Which of 10 crystals of space group Cm comes to a mean nearest-neighbour distance of 3.0586 Å, within 0.0300 Å? Calculations with r2SCAN+D3(BJ) in the unnamed code, made one candidate at a time, answer this. The search draws on the known mean atomic mass of each candidate, given in this table.

```
candidate     mean atomic mass (u)
Bi2Sb4Te9                      137
AgCNO                           37
AsP3Te6                         93
Bi3SbTe3Se3                    137
Cu2AuSn3                       113
Ga4Te2SeS                       81
Sc2Bi2Te3Se3                   113
Zr3HfSe12                       87
Ga3Tl3TeSe5                    112
GaBP2                           36
```

For crystals of space group Cm, earlier results indicate that the mean nearest-neighbour distance is mostly larger where the mean atomic mass is higher. I chose the candidates accordingly.

1. I began with Zr3HfSe12, which gave 2.5348 Å.
2. To bring the value up, I chose Bi2Sb4Te9, whose mean atomic mass is higher at 137 u. Its result was 3.0389 Å.

That places the crystal within the tolerance, and the search among the candidates ended there.